# Searching crystals with the rock-salt structure for a target linear thermal expansion coefficient at 300 K

The search covers 11 crystals with the rock-salt structure and seeks a linear thermal expansion coefficient at 300 K of 6.1 ×10⁻⁶/K, within 1.0 ×10⁻⁶/K. The linear thermal expansion coefficient at 300 K of each candidate is calculated separately with PBEsol in Quantum ESPRESSO.

For each candidate, the Debye temperature is known from earlier calculations and is given below.

```
candidate  elastic Debye temperature (K)
ScP                                  553
AgBr                                 148
CsF                                  167
NaF                                  482
NaCl                                 313
CaSe                                 336
NiH                                  569
CaS                                  464
SrS                                  337
KF                                   333
TiB                                  654
```

Within crystals with the rock-salt structure, earlier results link a higher Debye temperature to a smaller value of linear thermal expansion coefficient at 300 K in most cases. The candidates are chosen accordingly.

1. The calculation for KF, taken first, yields 32.6 ×10⁻⁶/K.
2. The result lies above the target. The search therefore moves to NiH, whose Debye temperature is higher at 569 K, and obtains 14.4 ×10⁻⁶/K.
3. This result is too high, so the next candidate has a higher Debye temperature: TiB, with 654 K. It gives 6.3 ×10⁻⁶/K.

The crystal therefore meets the requirement, and no further candidate is examined.